Share of As replaced by Te and the lattice parameter c of WMoAs2P2 (Cm)

The task is to find the share of As replaced by Te at which the lattice parameter c of WMoAs2P2 (Cm) reaches 5.2074 Å, within 0.0070 Å. PET-MAD-S 1.6 calculations in UPET 0.3.1 provide the answer. The available runs cover 0, 8.33, 12.5 and 25 % and no settings in between.

The first run, at 0 %, gives 5.1682 Å. The search opens at the extreme end of the range, and the result there is too low. That leaves settings on one side only. We run 12.5 % next and obtain 5.2322 Å. The linear estimate from the last two runs puts the target near 7.7 %. We run the closest setting, 8.33 %, and get 5.2105 Å. That meets the target of 5.2074 Å within the tolerance, and the search stops.